This entry seeks, among 14 films that contain indium, one with an ionisation energy of 5.32 eV, within 0.07 eV. The ionisation energy is calculated for one candidate at a time with PBEsol in GPAW.

Earlier calculations give the band gap of each candidate, as listed below.

```
candidate,crystal structure,film,band gap (eV)
InCuSeS(010),Cc,11.9 Å,0.5
In2PBr(100),Pmn2_1,8.3 Å,0.5
In3AsPN(11-20),P3m1,8.0 Å,0.6
Al5InN6(010),C2/m,13.3 Å,0.4
Al3InAs4(010),Cm,8.2 Å,1.1
In2SiSnO7(010),Cm,13.3 Å,2.0
In3SbAsP(010),Imm2,8.7 Å,0.6
VInC2(11-20),R3m,10.2 Å,0.3
Sc2GaInO6(10-10),P-3m1,5.8 Å,1.4
In3SbAs2(11-20),P3m1,4.4 Å,1.3
InBiS3(010),P2_1/m,5.8 Å,1.1
NaInTe2(101),I4/mcm,5.4 Å,1.2
AlInAsP(010),Cc,12.2 Å,1.1
InTlS2(11-20),R-3m,3.8 Å,1.6
```

In earlier results for films that contain indium, crystals whose band gap is larger mostly had a higher ionisation energy. The search follows this rule within the family.

Sc2GaInO6(10-10) comes first. Its ionisation energy is 6.01 eV.

With the result too high, Al3InAs4(010) is chosen for its smaller band gap of 1.1 eV. It returns 5.31 eV.

This crystal matches the target of 5.32 eV and is the one that was looked for. The search ends after two runs.